Searching crystals that contain tin for a given Young's modulus

The goal is to find, among 12 crystals that contain tin, a crystal whose Young's modulus is 59.29 GPa to within 7.00 GPa. The Young's modulus was computed with LDA in Quantum ESPRESSO, candidate by candidate. For each candidate, the mean nearest-neighbour distance is already available from earlier calculations:

| candidate | structure | mean nearest-neighbour distance (Å) |
|---|---|---|
| LaSnPb2 | P4/mmm | 3.3798 |
| LaSn2Pb | P4/mmm | 3.3485 |
| SnPb3Te4 | Pm-3m | 3.1677 |
| SrSn3Te4 | Pm-3m | 3.1579 |
| SnC | zinc blende | 2.1647 |
| SnO2 | fluorite | 2.1837 |
| TiSnO3 | cubic perovskite | 2.0918 |
| ScPd2Sn | Heusler | 2.7841 |
| Nb6IrSn | Pm-3 | 2.5902 |
| SnTe | rock salt | 3.1179 |
| SnS | rock salt | 2.8472 |
| Sr3SnTe4 | Pm-3m | 3.2351 |

Among crystals that contain tin, the earlier data show mean nearest-neighbour distance and Young's modulus mostly moving in opposite directions: a larger mean nearest-neighbour distance usually means a lower Young's modulus. The choice of candidates follows that. The first calculation is for SnC. It gives 226.89 GPa. That's above the target. Next is Sr3SnTe4, whose mean nearest-neighbour distance is larger at 3.2351 Å, and it gives 57.30 GPa. It's within the tolerance, so this is the one. Total: two runs.